To find out at which pressure the lattice parameter a of ScNiO3 (P4mm) equals 3.5599 Å within 0.0010 Å, a series of PBEsol runs was made in SIESTA. The available runs cover 0, 1.5, 3, 4.5 and 6 GPa, and nothing in between or beyond.

A first calculation at 0 GPa comes out at 3.5710 Å.
So far the result is too high. We know that pressure usually shortens the lattice parameters, so the search moves to 1.5 GPa. That run gives 3.5655 Å.
Going by a straight line through the last two runs, the target should be at about 3.0 GPa. Running at the nearest setting, 3 GPa, gives 3.5596 Å.
This is close enough to the target of 3.5599 Å, and the search ends after three runs.